The search covers 13 crystals of space group Pm. The goal is a net spin moment per atom of 0.76 μB within 0.08 μB, calculated for each candidate in turn with r2SCAN in VASP 6.6.1. A separate PBEsol relaxation fixed the crystal structures before this step.

Previous calculations supply the density of states near the Fermi level of all candidates, listed below.

| candidate | DOS within 0.2 eV of the Fermi level (states/eV per atom) |
|---|---|
| MnAl5Co2NiPt | 0.42 |
| Co3IrSi3Ge | 0.30 |
| Fe3Co4Pd | 0.70 |
| Fe4CoNi | 0.60 |
| MnCo2NiB4 | 0.30 |
| MnFe5Co2NiPt | 0.56 |
| Fe4CoPd | 0.60 |
| NiPt2RuSi4 | 0.26 |
| MnFe3B4 | 0.54 |
| Co2Pd5Pt | 0.84 |
| MnFe4Co3 | 0.40 |
| CoRh | 1.07 |
| HfTiCr2N2 | 0.32 |

Earlier results for crystals of space group Pm show that a higher density of states near the Fermi level mostly goes with a larger net spin moment per atom. We use this to choose the next candidate.

First you compute CoRh and get 1.32 μB. The value is too high. Next is Co2Pd5Pt, whose density of states near the Fermi level of 0.84 states/eV per atom is lower, and the result is 0.75 μB. The value is close enough to 0.76 μB, so this crystal is the answer.